**Tuning the density of W4SeS7 (P3m1) through the pressure**

Our question concerns W4SeS7 (P3m1): what pressure brings its density to 8.27 g/cm³, give or take 0.01 g/cm³? To find out, we run PBE+D3(BJ) calculations in VASP. You are limited to the settings 0, 0.5, 1 and 2 GPa, and no runs can be made at values in between.

As a starting point we take 0 GPa, and the result is 8.12 g/cm³. Our current result is too low, and we know that pressure raises the density. This tells us which side of the range to search, and the next run, with 0.5 GPa, gives 8.20 g/cm³. If we draw a straight line through the two most recent results, it meets the target near 0.94 GPa. We therefore run at 1 GPa, the closest setting we can use, and get 8.27 g/cm³. This result is within the tolerance, which completes the search.